# Which biaxial strain in the (11-20) plane gives the wanted density for CoCu2Pt3 (P3m1)

I looked for the biaxial strain in the (11-20) plane at which CoCu2Pt3 (P3m1) has a density of 16.071 g/cm³, within 0.030 g/cm³. The runs used PET-OMat-S in UPET 0.3.1. The calculations can only be done at -4.5, -3, -1.5 and 0 %, so those are the values to pick from.

I began with a run at 0 %. It came out at 15.421 g/cm³. The value is too low. From physics, stretching a crystal usually lowers its density. So the next run uses -3 %. The result is 15.916 g/cm³. A straight line through the last two runs reaches the target at about -3.9 %. The nearest available setting is -4.5 %. It gave 16.059 g/cm³. This lies within the tolerance of the target. The search took three runs.